Among 12 films that contain carbon, one with an ionisation energy of 8.0 eV is sought. The tolerance is 0.2 eV. Candidates are calculated one after the other with PBE0@PBE in GPAW. The structures used here come from an earlier relaxation with PBEsol. For each candidate, the band gap is known from previous calculations. The table collects these values.

```
candidate         crystal structure                    film  band gap (eV)
ZrSiC2(11-20)                P6_3mc                   8.2 Å           2.33
Li2CO3(001)                    C2/c                  11.2 Å           7.62
NaC(110)                   I4_1/acd                   4.7 Å           5.50
BaCSNCl(010)                 P2_1/m                   9.2 Å           5.95
RbC2N3(100)                       –   9 Å, N at the surface           6.40
SiC(110)                zinc blende        12.3 Å, H-capped           3.38
RbPC2N2(100)                      –   9 Å, P at the surface           4.53
Rb4PdPtC4(11-20)              P-3m1                   5.3 Å           2.12
CO2(0001)                    P3_121                   4.6 Å           8.51
CsCSN(100)                     Pnma                   4.0 Å           5.97
SiCO4(110)                   C222_1                   4.4 Å           9.08
RbAsC2N2(100)                     –  9 Å, As at the surface           3.89
```

Among films that contain carbon, a larger band gap mostly goes with a higher ionisation energy. Earlier results show this. The choice of candidate follows from it.

The search starts with CsCSN(100). The result is 7.0 eV.

The result is below the target. So a crystal with a larger band gap comes next: RbC2N3(100), at 6.40 eV. It yields 7.4 eV.

A straight line through the last two results puts the target at a band gap of about 7.04 eV. Of the remaining candidates, Li2CO3(001) comes nearest, at 7.62 eV. It gives 8.0 eV.

It matches the target of 8.0 eV. The search stops after three runs.